The question here is which of 8 crystals that contain yttrium has a band gap of 4.99 eV, within 0.10 eV. We calculate the band gap for one candidate at a time with evGW0@r2SCAN in VASP. Before these calculations, all structures were relaxed with HSE06.

Known mean atomic mass of the candidates:

| candidate | structure | mean atomic mass (u) |
|---|---|---|
| YCuSeO | P4/nmm | 61.9 |
| YCuSO | P4/nmm | 50.1 |
| LaYAl2O6 | P4/mmm | 37.8 |
| YAlO3 | cubic perovskite | 32.8 |
| Y3NbO7 | Cmcm | 42.9 |
| Y2Cu2SeSO2 | Imma | 56.0 |
| Y4Cu4Se3SO4 | I4mm | 58.9 |
| YN | rock salt | 51.5 |

Earlier results for crystals that contain yttrium show that those with a higher mean atomic mass mostly have a smaller band gap. We use that to pick the next candidate. The first candidate is YCuSeO, and its band gap comes out as 2.19 eV. Too low, so the next candidate should have a lower mean atomic mass. We take Y3NbO7 (42.9 u) and get 5.04 eV. So this crystal matches within the tolerance, and the search stops here.